We want the thickness of a film with (100) faces at which Co3Pd (Imm2) has a surface energy of 1.996 J/m², give or take 0.004 J/m². I used MACE-MPA-0 in MACE 0.3.16 to find it. At the moment the only settings I can compute are 3.9, 5.1, 6.4 and 7.7 Å.

Starting at 7.7 Å, I got 1.989 J/m². My first run sat at the very end of the available settings. Its value came out too low. So the search can only move in one direction. I ran 5.1 Å next. The result is 2.008 J/m².

The results at 5.1 Å and 7.7 Å bracket the target. The next run was at 6.4 Å, in between, and gives 1.999 J/m². This one is within the tolerance. The search is finished.